**Selecting a crystal with a prescribed elastic constant C13 from crystals of three elements**

Which of 12 crystals of three elements has an elastic constant C13 of 52 GPa, within 6 GPa? The elastic constant C13 is calculated with MACE-MPA-0 in MACE for one candidate at a time. The following table reports the volume per atom of each candidate from earlier calculations.

| candidate | structure | volume per atom (Å³) |
|---|---|---|
| Fe4Si3Ge | R3 | 11.2 |
| Ta4WMo5 | P4/mmm | 16.7 |
| NiMoGe | I4mm | 13.2 |
| Ta2Al5Ru | P4/mmm | 15.6 |
| La5YO9 | P3m1 | 16.1 |
| Ni4Sb3S5 | R3 | 17.1 |
| In4CuPd | I422 | 20.5 |
| ZnPb3Te4 | R-3m | 32.2 |
| Fe2Ni9Pt | P4/mmm | 11.5 |
| Sr3SiS | P3m1 | 35.8 |
| Hf2Si3C5 | P3m1 | 12.7 |
| Ir8Si7Ge | R3 | 13.4 |

Within crystals of three elements, earlier results link a larger volume per atom to a smaller value of elastic constant C13 in most cases. The candidates are chosen accordingly.

The search starts with Fe2Ni9Pt, whose elastic constant C13 comes out as 169 GPa. To bring the value down, the next candidate is In4CuPd, with a larger volume per atom of 20.5 Å³. Its result is 49 GPa. With this result the search for a crystal matching 52 GPa is complete.